The volume per atom of crystals of two elements compared with a target value

Using PBE in the unnamed code, we calculate the volume per atom of 15 crystals of two elements one by one until one reaches 15.3 Å³, within 1.0 Å³. Before the search begins, the mean atomic mass is already available for every candidate, as shown below.

| candidate | structure | mean atomic mass (u) |
|---|---|---|
| Cs3S | I4/mmm | 107.7 |
| NaIr | CsCl type | 107.6 |
| Ge5Sb | P-43m | 80.8 |
| CsNi3 | Cu3Au type | 77.2 |
| MoSi3 | Cu3Au type | 45.1 |
| AlCd2 | cubic Laves | 83.9 |
| Zr3Mn | Cu3Au type | 82.2 |
| Bi2F3 | R-3c | 95.0 |
| EuRu3 | Cu3Au type | 113.8 |
| Hf2H3 | Pm-3m | 72.0 |
| RuB4 | Pm-3m | 28.9 |
| Bi2Te3 | C2/m | 160.2 |
| BeS | zinc blende | 20.5 |
| ZrB | CsCl type | 51.0 |
| CuW4 | Cmme | 159.8 |

Within crystals of two elements, the volume per atom has mostly been larger where the mean atomic mass is higher, according to earlier results. This rule, limited to crystals of two elements, steers the choice of candidates.

1. We begin with Ge5Sb. Its volume per atom comes out as 34.4 Å³.
2. Because this is too high, we try BeS, which has a lower mean atomic mass (20.5 u), and obtain 14.5 Å³.

The search ends with this crystal, after two runs.